**Search over share of Ag replaced by Li for a target volume per atom of AlAgTe2 (P3m1)**

For AlAgTe2 (P3m1), the share of Ag replaced by Li is sought at which the volume per atom equals 25.378 Å³ to within 0.020 Å³. The runs were made in VASP with LC-ωPBE. The runs are limited to 0, 33.3, 66.7 and 100 %, and no other settings can be calculated.

A first run was made at 100 %, giving 25.166 Å³.

Since the first run, at an extreme setting, gave a value that was too low, the settings on one side only are left. The next run is made with 66.7 %, giving 25.382 Å³.

The search was completed after two runs: 66.7 % gives 25.382 Å³, which meets the target.